A search is made among 11 crystals that contain carbon for a product of resistivity and mean free path of 10.3 ×10⁻¹⁶ Ω m², within 0.4 ×10⁻¹⁶ Ω m². One candidate at a time is calculated, with PBEsol in the unnamed plane-wave code. Known Fermi velocity of the candidates, from previous calculations:

```
candidate	mean Fermi velocity (×10⁵ m/s)
NbAlCN (P3m1)	2.32
NbVCO (P3m1)	3.06
W2SiC (Pmm2)	3.42
TiMoC (P3m1)	2.06
NbVC2 (R-3m)	4.87
TaWC2 (P3m1)	3.71
TaC (WC type)	3.77
Ti2AlC (R3m)	4.07
TaMoC2 (P-6m2)	3.73
HfNbC2 (P4/mmm)	7.07
V2GaC (R-3m)	3.23
```

Previous results for crystals that contain carbon indicate that a higher Fermi velocity mostly comes with a smaller product of resistivity and mean free path. Candidates were chosen with this in mind.

1. V2GaC is calculated first. Its product of resistivity and mean free path comes out as 12.0 ×10⁻¹⁶ Ω m².
2. Too high. Next comes TaC, whose Fermi velocity is higher (3.77 ×10⁵ m/s). Result: 6.9 ×10⁻¹⁶ Ω m².
3. A linear estimate from the last two results places the target near a Fermi velocity of 3.41 ×10⁵ m/s. The closest remaining candidate, W2SiC at 3.42 ×10⁵ m/s, gives 14.0 ×10⁻¹⁶ Ω m².
4. Linear estimate: a Fermi velocity of about 3.60 ×10⁵ m/s. Nearest remaining candidate: TaWC2, at 3.71 ×10⁵ m/s. Result: 11.0 ×10⁻¹⁶ Ω m².
5. The value lies above the target. A higher Fermi velocity is therefore sought, and TaMoC2, at 3.73 ×10⁵ m/s, gives 10.4 ×10⁻¹⁶ Ω m².

This crystal meets the target. The search was completed in five runs.